The target is a volume per atom of 34.843 Å³ for K2S (antifluorite), with a tolerance of 0.200 Å³. The setting varied is share of S replaced by Se, and each point is calculated with PBEsol in VASP 6.6.1. The accessible settings are limited to 0, 25, 50, 75 and 100 %.

A first calculation at 75 % returns 35.861 Å³.

The value is above the target. To see the direction of change, the next run is at 100 %, which gives 36.856 Å³.

The last two runs, joined by a straight line, point to about 49 %. At 50 %, the nearest setting available, the result is 34.890 Å³.

With the result this close to 34.843 Å³, within the tolerance, no further runs are needed. The search took three runs.

Below is a list of all runs, from first to last.

```
share replaced (%)	volume per atom (Å³)
75	35.861
100	36.856
50	34.890
```